The aim here is to find, among 8 crystals of space group P4_2/mnm, one with a density of states near the Fermi level of 0.810 states/eV per atom to within 0.020 states/eV per atom. Each candidate gets its own PBE calculation in VASP 6.6.1, one after the other.

We already have the volume per atom for all candidates from earlier work, as follows.

```
candidate	volume per atom (Å³)
PdF2	14.121
CrF2	12.851
MoO2	11.634
CuH2	8.717
CrO2	9.642
TaO2	12.000
VO2	9.976
NiO	11.923
```

For crystals of space group P4_2/mnm, past results suggest that a higher density of states near the Fermi level usually comes with a larger volume per atom. We pick candidates with that in mind.

1. The first candidate is CuH2, and it gives 0.116 states/eV per atom.
2. The value is too low, so we went for CrF2, which has a larger volume per atom of 12.851 Å³. It gives 0.455 states/eV per atom.
3. The result is below the target, so the next pick has a larger volume per atom. That is PdF2, with 14.121 Å³, and it gives 0.818 states/eV per atom.

This crystal meets the target of 0.810 states/eV per atom, which completes the search.